### Search for the shear strain ε_xy that sets the band gap of AlN (zinc blende)

The aim is to find the shear strain ε_xy at which AlN (zinc blende) has a band gap of 3.76 eV, within 0.01 eV. The band gap is calculated with r2SCAN in the unnamed plane-wave code. Calculations are available only at 0, +0.29, +0.57, +0.86, +1.14, +1.43, +1.71 and +2 %.

A first calculation at 0 % gives 3.94 eV. Settings on only one side remain after the first run, at an extreme setting, returned a value that is too high. Running +0.29 % next gives 3.91 eV. A straight line through the last two runs reaches the target at about +1.74 %. The nearest available setting is +1.71 %, which gives 3.76 eV. The target value 3.76 eV is reached within the tolerance, which ends the search.